We are looking for a crystal among 13 crystals of space group R-3m whose maximum zone-centre phonon frequency without LO shift is 440 cm⁻¹ to within 20 cm⁻¹. The maximum zone-centre phonon frequency without LO shift is calculated for one candidate after another, using PBE in SIESTA.

The following table gives, for each candidate, the volume per atom found in earlier calculations.

| candidate | volume per atom (Å³) |
|---|---|
| ScAgF4 | 13.497 |
| KYF4 | 16.530 |
| Sr2BIN2 | 23.850 |
| Mg2ZnPt3 | 16.980 |
| RhAgO2 | 13.237 |
| Zn3Au | 15.554 |
| Cd2SbBr | 28.088 |
| SrCdF4 | 15.359 |
| Mg2ZnCu3 | 14.842 |
| Sc2Al2InN5 | 10.701 |
| ScVC2 | 10.546 |
| La2AgAu4Sn | 23.006 |
| TiPtN2 | 10.705 |

Among crystals of space group R-3m, earlier results show that the maximum zone-centre phonon frequency without LO shift is mostly lower when the volume per atom is larger. This guided which candidate we tried.

1. Our first choice is SrCdF4, with a calculated maximum zone-centre phonon frequency without LO shift of 315 cm⁻¹.
2. Since we are below the target, we look for a smaller volume per atom. For ScAgF4 it is 13.497 Å³, and the result is 447 cm⁻¹.

This crystal fulfils the target of 440 cm⁻¹. It is the one we were looking for, found after two runs.